The objective was a band gap of 1.0 eV, within 0.2 eV, from one of 15 crystals of space group I-42d. Candidates were calculated one after another in GPAW 26.7.0 with HSE06@PBE. The structures were not relaxed in these runs. They had been relaxed earlier with r2SCAN. The mean atomic mass was known for each candidate in advance:

```
candidate  mean atomic mass (u)
InAlSb2                    96.3
ZnSiAs2                    60.8
AlInP2                     50.9
MgGeAs2                    61.7
AlAgTe2                    97.5
AlAgS2                     49.7
SiO2                       20.0
AlInAs2                    72.9
AlAgSe2                    73.2
GaAgSe2                    83.9
Ge2SiN4                    32.8
MgSiAs2                    50.6
InAlN2                     42.5
LiGaSe2                    58.7
SrGeH2O4                   28.3
```

For crystals of space group I-42d, earlier results indicated that the band gap was mostly smaller where the mean atomic mass was higher. The search made use of this. A first calculation for ZnSiAs2 returned 1.8 eV. Too high. The next candidate, AlInAs2, had a higher mean atomic mass (72.9 u) and gave 1.5 eV. Drawing a straight line through the last two points gave a mean atomic mass of about 93.1 u. InAlSb2, with 96.3 u, was nearest among those left and yielded 1.1 eV. The requirement was met, and no further crystals were examined.